# Locating a chosen band gap among crystals that contain iodine

Calculations with r2SCAN, carried out in the unnamed plane-wave code for one candidate after another, are used to find which of 8 crystals that contain iodine has a band gap of 4.58 eV within 0.10 eV. As a starting point, the shortest interatomic distance of each candidate is taken from earlier calculations and shown in the table.

| candidate | structure | shortest distance (Å) |
|---|---|---|
| NaI | zinc blende | 3.069 |
| KI | CsCl type | 3.717 |
| CsGeI3 | R3m | 2.750 |
| CuI | zinc blende | 2.608 |
| AgI | wurtzite | 2.848 |
| NaI | CsCl type | 3.499 |
| NaI | rock salt | 3.230 |
| KI | rock salt | 3.546 |

Earlier results for crystals that contain iodine show that those with a larger shortest interatomic distance mostly have a larger band gap. This trend guides the choice of candidates. Calculated first, AgI has a band gap of 1.86 eV. Below the target as it is, this result calls for a crystal with a larger shortest interatomic distance. The choice falls on KI (rock salt), with 3.546 Å, which gives 4.58 eV. The crystal sought is therefore this one, found within the tolerance of the target after two runs.